This section describes a search among 11 crystals that contain sulfur for a mean nearest-neighbour distance of 2.37 Å (tolerance 0.03 Å). Candidates were calculated sequentially with revTPSS in VASP 6.6.1.

The following table gives the known mean atomic mass for every candidate.

```
candidate,mean atomic mass (u)
Ga2TeS2 (I4_1md),66.2
MnCoS (half-Heusler),48.6
Cd2SeS (R-3m),84.0
Na3PS4 (P-42_1c),28.5
Al2CS (P3m1),24.5
Pb4TeSe2S (P4/mmm),143.3
Ni2SeS (P3m1),57.1
SrCaTeS (R3m),71.8
WS3 (P4/ncc),70.0
KLuS2 (R-3m),69.5
Y2TeS2 (I4_1md),73.9
```

Among crystals that contain sulfur, a higher mean atomic mass has in earlier results mostly gone with a larger mean nearest-neighbour distance. The selection of candidates was guided accordingly.

1. For Ni2SeS, taken first, the result is 2.19 Å.
2. This is too low, so a crystal with a higher mean atomic mass was chosen next: Y2TeS2, with a mean atomic mass of 73.9 u. It gives 2.69 Å.
3. Joining the last two points by a straight line suggests a mean atomic mass of roughly 63.1 u. We therefore calculated Ga2TeS2 (66.2 u), the closest of those left, obtaining 2.35 Å.

The search is thus completed with Ga2TeS2, whose value of 2.35 Å meets the target, after three runs.